### Finding a crystal with a given density among crystals of space group P3m1 that contain oxygen

The aim of this search is to find which of 14 crystals of space group P3m1 that contain oxygen has a density of 5.2 g/cm³, within 0.2 g/cm³. The density is calculated with MACE-MPA-0+D3(BJ) in MACE for one candidate at a time.

For all candidates the mean atomic mass is available in advance, as shown below.

| candidate | mean atomic mass (u) |
|---|---|
| LaScO3 | 46.37 |
| Hf3SnO8 | 65.18 |
| ZrSi3O8 | 25.29 |
| Si3SnO8 | 27.58 |
| HfSi3O8 | 32.56 |
| MgZn2CdO4 | 41.43 |
| Hf2TiSnO8 | 54.30 |
| Zr2TiPb3O9 | 66.39 |
| La5ScO9 | 58.90 |
| LaYO3 | 55.16 |
| Ba2SrTi3O9 | 43.32 |
| MgZnCdO3 | 41.68 |
| La5LuO9 | 67.57 |
| TiSi3O8 | 21.68 |

For crystals of space group P3m1 that contain oxygen, it is known from earlier results that the mean atomic mass and the density mostly rise together: those with a higher mean atomic mass tend to have a higher density. This served as a guide in choosing.

Starting with LaYO3, the calculated density is 6.1 g/cm³.

The value exceeds the target, and the search therefore moves to a lower mean atomic mass. For Ba2SrTi3O9, with a mean atomic mass of 43.32 u, the result is 5.6 g/cm³.

By a linear estimate from the last two runs, the target lies at a mean atomic mass of about 33.85 u. The calculation for the nearest remaining candidate, HfSi3O8 with 32.56 u, gives 2.7 g/cm³.

A straight line through the last two results puts the target at a mean atomic mass of about 41.84 u. Of the remaining candidates, MgZnCdO3 comes nearest, with 41.68 u, and it gives 5.2 g/cm³.

The result agrees with the target of 5.2 g/cm³ within the tolerance, and the search among the crystals ends here.